Calculations with PBE in Quantum ESPRESSO 7.5 tell us at which pressure the density of YH2F (P4/mmm) equals 2.306 g/cm³ within 0.010 g/cm³. Only the settings 0, 1.5, 3 and 6 GPa are available for a run, and the search stays within them.

Starting at 3 GPa, we find 2.455 g/cm³. The current result is too high. Since pressure raises the density, the next run moves to 0 GPa, which gives 2.304 g/cm³. This meets the target of 2.306 g/cm³ within the tolerance, after two runs in total. An interpolation between the runs places exactly 2.306 g/cm³ at about 0.04 GPa.